Here's a search through 9 crystals of space group C2/c for a maximum zone-centre phonon frequency without LO shift of 652.7 cm⁻¹ (tolerance 50.0 cm⁻¹). Each maximum zone-centre phonon frequency without LO shift is a PBEsol calculation in VASP 6.6.1, done one candidate at a time.

For each candidate, the mean nearest-neighbour distance is already available from earlier calculations:

```
candidate  mean nearest-neighbour distance (Å)
CaC2                                      1.69
HfTi2N3                                   2.13
LiMgBO3                                   1.61
Li2ZrO3                                   2.08
LaNbS4                                    2.45
MgC2                                      1.60
SnO2                                      1.97
SrC2                                      1.75
BiO2                                      2.12
```

The earlier results for crystals of space group C2/c point to a trend: a larger mean nearest-neighbour distance mostly goes along with a lower maximum zone-centre phonon frequency without LO shift. That's what guides the choice here. The first calculation is for MgC2. It gives 1885.1 cm⁻¹. Too high. Moving to a larger mean nearest-neighbour distance, the next candidate is HfTi2N3 (2.13 Å), which gives 660.0 cm⁻¹. This crystal fits 652.7 cm⁻¹, which means the search is over after two runs.